### Search among films with (100) faces for a target ionisation energy

Sought is a crystal among 9 films with (100) faces whose ionisation energy is 7.101 eV (within 0.090 eV). Candidates are calculated one after the other with PBEsol, using CP2K. All structures had been relaxed beforehand, with PBE.

From earlier calculations, the following values of band gap are available for the candidates:

| candidate | crystal structure | film | band gap (eV) |
|---|---|---|---|
| BaSrZrHfO6(100) | I-4 | 8.8 Å | 3.545 |
| TaVO5(100) | Pmn2_1 | 5.6 Å | 1.507 |
| MgCu2O3(100) | Pmmn | 8.1 Å | 0.150 |
| YNbO4(100) | P2_1 | 10.4 Å | 2.873 |
| AlGa2Sb2As(100) | Imm2 | 4.3 Å | 0.769 |
| ScAlO3(100) | C2/m | 10.6 Å | 2.832 |
| GaAlN2(100) | Pca2_1 | 13.7 Å | 2.103 |
| Sc2GeTe4(100) | I-4m2 | 8.9 Å | 0.586 |
| SrBr2(100) | Pnma | 11.5 Å | 4.194 |

The candidates were chosen with the help of a trend seen in earlier results for films with (100) faces: where the band gap is larger, the ionisation energy is mostly higher as well. The first candidate is MgCu2O3(100), for which 4.661 eV is obtained. Too low a value is found, so the search moves to a larger band gap. For YNbO4(100), with 2.873 eV, 6.899 eV is obtained. The result is below the target. BaSrZrHfO6(100), whose band gap is larger (3.545 eV), is calculated next, and 5.767 eV is obtained. The result for BaSrZrHfO6(100) moved away from the target, against the rule of thumb, so the band gap is not all that counts. The search is continued. Since the value is too low, a larger band gap is looked for. SrBr2(100) (4.194 eV) is chosen and gives 7.088 eV. Since the result lies within the tolerance of the target, the search among the crystals is ended here, after four runs.